# Which biaxial strain in the (11-20) plane gives Zr2WMo3N6 (P3m1) the right in-plane stress

At which biaxial strain in the (11-20) plane does Zr2WMo3N6 (P3m1) reach an in-plane stress of 12.77 GPa, within 1.00 GPa? We answer that by running PBEsol calculations in VASP 6.6.1. We can only run it at -2, -1, +1 and +2 %, so those are the settings to pick from.

At −2 %, the result is −14.50 GPa. The value so far is too low, and we know that more stretching needs more tensile stress. That points us to +1 %, which gives 6.77 GPa. A straight line through the last two runs hits the target at about +1.8 %. The nearest setting we can use is +2 %, which gives 13.18 GPa. This is close enough to 12.77 GPa, within the tolerance, so the search is done after three runs.

All the runs we just went through are collected below, in the order they were made.

```
strain (%)  in-plane stress (GPa)
−2                         −14.50
1                            6.77
2                           13.18
```